Which pressure gives ZnAu2GeS4 (I-42m) a lattice parameter a of 5.248 Å, allowing 0.008 Å? The answer comes from calculations with PBEsol, run in GPAW 26.7.0. Runs can only be done at 0, 1.5, 3, 4.5 and 6 GPa. Nothing in between is available.

At 0 GPa, the first calculation yields 5.375 Å. We know that pressure usually shortens the lattice parameters. With the value so far too high, the next setting to try is 3 GPa. It gives 5.289 Å. The linear estimate from the last two runs puts the target near 4.4 GPa. We run at 4.5 GPa, the closest setting, and obtain 5.248 Å. This meets the tolerance, which ends the search after three runs.